At which biaxial strain in the (0001) plane does the strain normal to the plane of YSc5N6 (P-3m1) come to 0.6 %, within 0.1 %? Calculations with PBEsol in VASP answer this. Runs are possible at -2.4, -1.2, +1.2 and +2.4 % only.

The initial setting is +2.4 %, and the result is -1.1 %.

The value so far is too low. Since a crystal that is stretched in a plane usually gets thinner across it, the search moves to -1.2 %, which gives 0.6 %.

This result is close enough to 0.6 %, and the search ends after two runs.